The aim here is to find at which pressure the lattice parameter a of GaAs (zinc blende) comes to 5.634 Å, within 0.008 Å. I answer this with LDA calculations in GPAW. Calculations can be carried out only at the following settings: 0, 2, 4 and 8 GPa.

I began at 4 GPa and obtained 5.544 Å.

Given that pressure usually shortens the lattice parameters, and that the value so far was too low, the appropriate next setting was 0 GPa. At this setting I found 5.632 Å.

With this value inside the tolerance, I stopped the search after two runs in total.